## The substitution energy of point defects in crystals that contain silicon and the search for a target value

Using PET-OMAD-S+D3(BJ) in UPET, we calculate the substitution energy of 11 point defects in crystals that contain silicon one by one until a value of 1.68 eV, within 0.10 eV, is found.

We begin from the distance to the site's neighbours of the candidates, taken from earlier calculations and given in the table that follows.

| candidate | crystal structure | defect | mean distance to neighbours (Å) |
|---|---|---|---|
| SiGe3O8 | Pmmm | Sb-doped, cell of 48 atoms | 1.946 |
| SiGe7 | Pmn2_1 | Al-doped, cell of 32 atoms | 2.417 |
| Si7Ge6C | R3 | Al-doped, cell of 28 atoms | 2.407 |
| SiGeO4 | P-42_1m | Sn-doped, cell of 24 atoms | 1.995 |
| SiO2 | C2/c | Ge-doped, cell of 36 atoms | 1.735 |
| GeSiC2 | P-6m2 | As-doped, cell of 36 atoms | 2.240 |
| MgSiAs2 | I-42d | Te-doped, cell of 32 atoms | 2.690 |
| Si5SnC6 | R3 | B-doped, cell of 24 atoms | 1.995 |
| Si7Ge2C3 | Cm | As-doped, cell of 36 atoms | 2.347 |
| Ru4Si3Ge | R3 | Ga-doped, cell of 32 atoms | 2.691 |
| SiC | P3m1 | P-doped, cell of 40 atoms | 2.120 |

Among point defects in crystals that contain silicon, a larger distance to the site's neighbours mostly goes with a lower substitution energy, as earlier results show. This tells us which candidates to try first. The search opens with Ge-doped SiO2, which gives 3.71 eV. The result lies above the target, and we therefore turn to a crystal with a larger distance to the site's neighbours: As-doped GeSiC2, whose distance to the site's neighbours is 2.240 Å. It gives 1.24 eV. From a straight line through the two latest results, the target should be near a distance to the site's neighbours of 2.150 Å. The nearest candidate left is P-doped SiC, at 2.120 Å, with a result of 1.66 eV. This value lies within the tolerance of the target, so this crystal is the one we were looking for.